Among 9 crystals of space group P4_2/mnm, we seek one with a Grüneisen parameter of 0.85 (within 0.02). Candidates are calculated singly, with PBEsol in VASP 6.6.1, until one meets this. Earlier calculations give the shear modulus for every candidate, as set out in the following table.

| candidate | shear modulus (GPa) |
|---|---|
| GaP | 34 |
| CdO | 13 |
| Ge | 34 |
| MgO | 37 |
| BeO | 128 |
| AlN | 97 |
| AlAs | 24 |
| GaN | 88 |
| InP | 21 |

Earlier results for crystals of space group P4_2/mnm show that those with a higher shear modulus mostly have a larger Grüneisen parameter. This guides the choice of the next candidate.

The first candidate is InP, whose Grüneisen parameter comes out as 0.50. That is too low, so the next candidate is a crystal with a higher shear modulus: GaN, whose shear modulus is 88 GPa. It gives 0.78. Assuming a straight line through the last two results gives an estimated shear modulus of 105 GPa. Of the candidates still open, AlN, with 97 GPa, is closest. It gives 0.69. The result for AlN runs against the expected tendency and moves away from the target. Other things besides shear modulus must play a part, so the search continues. Since the value falls short of the target, the next candidate should have a higher shear modulus. This is BeO, at 128 GPa, which yields 0.86. That matches the target, 0.85, and the search ends here.